# ReMo2Se3S3 (single layer): finding the biaxial strain in its plane that gives the wanted density of states near the Fermi level

To find the biaxial strain in its plane at which the density of states near the Fermi level of ReMo2Se3S3 (single layer) comes to 0.48 states/eV per atom (within 0.01 states/eV per atom), I ran PBE calculations in VASP. As for the grid, it covers -2, -1, 0, +1 and +2 % and nothing in between, since no other settings could be run.

First try: 0 %, which gives 0.44 states/eV per atom.

To see which way to go from a value that is too low, a second run at −1 % is needed. It gives 0.48 states/eV per atom.

That matches 0.48 states/eV per atom within tolerance, so the search is done.